Setting the density of CuAuSn8 (C222) by biaxial strain in the (100) plane

The goal is the biaxial strain in the (100) plane at which CuAuSn8 (C222) has a density of 8.12 g/cm³, to within 0.02 g/cm³. Each run uses PBE in SIESTA 5.4.2. Only -3.6, -2.4, -1.2 and 0 % are open to calculation.

The first setting tried is 0 %. It yields 7.80 g/cm³. The value so far is too low. Since stretching a crystal usually lowers its density, the next setting is −2.4 %. It gives 8.01 g/cm³. Assuming a straight line through the last two runs, the target falls at about −3.7 %. The nearest setting, −3.6 %, gives 8.12 g/cm³. This is within the tolerance. The search ends.